# Selecting one of the crystals of four elements by its elastic constant C11

Which of 12 crystals of four elements has an elastic constant C11 of 107 GPa, within 7 GPa? The elastic constant C11 is calculated for one candidate at a time with optB88-vdW in SIESTA.

The table lists the formation energy of each candidate, taken from earlier calculations.

| candidate | formation energy (eV/atom) |
|---|---|
| Ga3InSe2S2 (P3m1) | -0.671 |
| NbAlPb2O6 (Fm-3m) | -2.574 |
| ZnBeTeSe (P3m1) | -0.500 |
| Ba2ZrPbO6 (Fm-3m) | -2.942 |
| Ba2TiPbO6 (Fm-3m) | -2.747 |
| K2SrSb2O7 (I4/mmm) | -1.986 |
| CaCdPF (P4/nmm) | -1.956 |
| Mg4SiSnO8 (F-43m) | -2.816 |
| LiMgAgSn (F-43m) | -0.255 |
| Li5AgSO2 (P4/mmm) | -1.599 |
| Mg4SiPbO8 (F-43m) | -2.632 |
| GaBAsP (R3m) | -0.137 |

Earlier calculations on crystals of four elements show formation energies and elastic constants C11 mostly moving in opposite directions: a higher formation energy tends to come with a lower elastic constant C11. The search relies on this.

For Mg4SiSnO8, the first candidate, the calculated elastic constant C11 is 234 GPa. The last result is above the target, so Ga3InSe2S2 follows, whose formation energy of -0.671 eV/atom is higher. It yields 81 GPa. To raise the value, the next choice has a lower formation energy: Li5AgSO2, with -1.599 eV/atom, giving 96 GPa. A straight line through the two latest results reaches the target at a formation energy near -2.280 eV/atom. K2SrSb2O7 has the closest formation energy of the remaining crystals, -1.986 eV/atom, and yields 208 GPa. A straight line through the last two results puts the target at a formation energy of about -1.637 eV/atom. Of the remaining candidates, CaCdPF comes nearest (-1.956 eV/atom) and gives 132 GPa. No untried candidate has a formation energy between -1.956 eV/atom and -1.599 eV/atom, which is where the results and the search rule place the wanted crystal. The search therefore stops here. Of all results, the one for Li5AgSO2 came closest, with 96 GPa.